The question addressed here is at which biaxial strain in the (110) plane the volume per atom of MnAl (CsCl type) equals 13.95 Å³ to within 0.02 Å³. Calculations with r2SCAN in VASP 6.6.1 are used to answer it. The available runs are restricted to the settings -0.5, 0, +0.5 and +1 %.

The first run, at 0 %, gives 13.84 Å³. As the current value is too low and stretching a crystal usually gives it more volume, the search moves to +1 %. The result there is 14.07 Å³.

A linear estimate from the last two runs places the target near +0.48 %. The closest setting available, +0.5 %, yields 13.96 Å³. The value is within the tolerance of the target, so the search stops here, after three runs in total.